**Finding the share of Bi replaced by Sb that gives Bi2Se2S (R-3m) a chosen volume per atom**

Here we search for the share of Bi replaced by Sb that brings the volume per atom of Bi2Se2S (R-3m) to 27.654 Å³, to within 0.090 Å³. Each trial is a calculation with rVV10 in the unnamed code. Only 0, 25, 50, 75 and 100 % are available as settings for the runs, and any answer must be chosen from among them.

To get started, we calculate at 25 % and obtain 28.463 Å³. The value is above the target. Since one run does not show the direction, we try 0 % next and get 28.846 Å³. From a linear estimate based on the latest two runs, the target should be reached at about 78 %. We choose 75 % as the nearest setting and obtain 27.618 Å³. The result lies within the tolerance, which means the search is finished. Reaching 27.654 Å³ took three runs.